The task is to find the biaxial strain in the (001) plane at which CdF2 (fluorite) has a density of 6.087 g/cm³, to within 0.020 g/cm³. The calculations use MACE-MPA-0 in MACE. The calculations can be set up for the following settings and no others: -3.6, -2.4, -1.2 and 0 %.

At 0 %, the first calculation yields 6.028 g/cm³. So far the result is too low. We know that stretching a crystal usually lowers its density. This points to -2.4 % as the next setting, which gives 6.211 g/cm³. From the last two runs, a linear estimate gives roughly -0.8 %. The nearest setting is -1.2 %, with a result of 6.119 g/cm³. The target of 6.087 g/cm³ falls between the results for -1.2 % and 0 %. These are neighbouring settings, and no setting between them is available. Neither result is close enough. The nearest is -1.2 %, with 6.119 g/cm³, and a straight line between the two results reaches the target at roughly -0.8 %.